### Minimum direct gap across crystals of space group Pmc2_1: finding a match to the target

Out of 13 crystals of space group Pmc2_1, which one has a minimum direct gap of 2.2 eV within 0.2 eV? Candidates are calculated one at a time with HSE06@PBE in GPAW to answer this. The geometries used here come from an earlier relaxation with r2SCAN.

Below are the candidates together with their mean atomic mass, which is known already.

| candidate | mean atomic mass (u) |
|---|---|
| LiHS | 13 |
| MgZnO2 | 30 |
| ZnCdSe2 | 84 |
| SrCaC2O6 | 25 |
| HgGeH2O4 | 42 |
| GaAlAs2 | 62 |
| TaNbO5 | 51 |
| HgSnH2O4 | 48 |
| HgSiH2O4 | 37 |
| GaAlSb2 | 85 |
| CaF2 | 26 |
| WSnO5 | 55 |
| ZnCdSeS | 72 |

The choice of candidates is guided by earlier results for crystals of space group Pmc2_1, in which a higher mean atomic mass has mostly gone together with a smaller minimum direct gap.

The search begins with MgZnO2, for which the minimum direct gap is 3.9 eV.

The result is too high, so a crystal whose mean atomic mass is higher comes next. That is HgGeH2O4 (42 u), which gives 1.9 eV.

A linear estimate from the last two results points to a mean atomic mass of roughly 40 u. The nearest remaining crystal is HgSiH2O4 (37 u), and its result is 2.3 eV.

This is the one we were after, which ends the search after three runs.